## Which of the crystals that contain tellurium has the wanted band gap

Among 15 crystals that contain tellurium, we look for one with a band gap of 0.374 eV, within 0.070 eV. Each candidate is calculated in turn with PBE in Quantum ESPRESSO 7.5.

The table lists the formation energy of every candidate, taken from earlier calculations.

```
candidate          formation energy (eV/atom)
Cd6Te5Se (P31m)                         -0.47
TiCrTe2 (P-3m1)                         -0.35
ZnGa2Te4 (I-4)                          -0.38
Cd4Te3S (P-4m2)                         -0.47
Li3VTe4O12 (P1)                         -1.43
BaCd2TeC (P3m1)                          0.04
LiSnTeSe (R3m)                          -0.58
Sb4Te3S3 (C2/m)                         -0.15
KYTeS (R3m)                             -1.64
Zr2TeN (Pmm2)                           -0.81
Hg8Te3SeS4 (P3m1)                       -0.11
AlCuTe2 (R-3m)                          -0.13
Cd5Te3Se2 (I-4m2)                       -0.50
PtTe (R-3m)                             -0.32
Y2TeS2 (I4_1md)                         -1.53
```

Earlier results for crystals that contain tellurium show that those with a higher formation energy mostly have a smaller band gap. This guides the choice among the candidates.

The calculation for AlCuTe2, the first candidate, gives 0.000 eV. This is too low, so a crystal with a lower formation energy is next: ZnGa2Te4, with -0.38 eV/atom. It gives 1.028 eV. Based on a straight line through the last two values, the target lies at a formation energy of approximately -0.22 eV/atom. The closest candidate not yet calculated is Sb4Te3S3, at -0.15 eV/atom, and its result is 0.329 eV. That settles the search: this crystal is the one wanted.